Runs with PBE in Quantum ESPRESSO were used to locate the pressure at which the density of CsPbBr2Cl (P4/mmm) equals 4.508 g/cm³ to within 0.020 g/cm³. Runs are restricted to the following settings: 0, 0.5, 1, 1.5 and 2 GPa.

The first run, at 0 GPa, gives 4.298 g/cm³. So far the value is too low. The next setting follows from the fact that pressure raises the density, which points to 0.5 GPa. Its result is 4.398 g/cm³. A linear estimate from the last two points puts the target near 1.05 GPa. The closest setting that can be run is 1 GPa, and it gives 4.499 g/cm³. The value is acceptably close to 4.508 g/cm³, so no further runs are needed.